Target: a lattice parameter c of 16.036 Å for TiSnPbC (P3m1), within 0.009 Å. To get there, the pressure is changed and each run is calculated in MACE 0.3.16 with MACE-MPA-0. Calculations are limited to 0, 1, 2 and 4 GPa.

Starting at 0 GPa, the calculation gives 16.135 Å. Current value too high. As pressure usually shortens the lattice parameters, 1 GPa is the setting to try now. It gives 16.085 Å.

Drawing a straight line through the two latest results points to roughly 2.0 GPa. At 2 GPa, the nearest setting, the value is 16.039 Å. Target reached, and the search ends after three runs.